Dependence of the mean nearest-neighbour distance of WMoO6 (P4/mmm) on pressure

A target mean nearest-neighbour distance of 1.873 Å for WMoO6 (P4/mmm), within 0.001 Å, is approached by varying the pressure, with each run computed using PET-MAD-S 1.6 in UPET 0.3.1. Runs could be performed at 0, 2.5, 5, 7.5 and 10 GPa only.

A value of 1.880 Å results from the initial calculation at 5 GPa.

The current value was too high. Given that pressure usually brings the atoms closer together, a run at 7.5 GPa was carried out, and 1.873 Å was found.

This result is within the tolerance, so the search was concluded.